The objective is a transverse strain of 0.165 % for Sc2AlInN4 (R-3m), to within 0.040 %, by adjusting the strain along [0001] under uniaxial stress. Each run is a PET-OMat-S calculation in UPET. Only the following settings can be evaluated: -2, -1, +1 and +2 %.

A first calculation at +1 % yields -0.171 %.

With the result too low, the next setting is chosen on the side indicated by physics: a crystal that is stretched in one direction usually shrinks across it. The run at -2 % returns 0.385 %.

Drawing a straight line through the two most recent results gives an estimate of about -0.8 %. At -1 %, the nearest setting available, the value is 0.183 %.

This is within the tolerance of the target, and the search ends.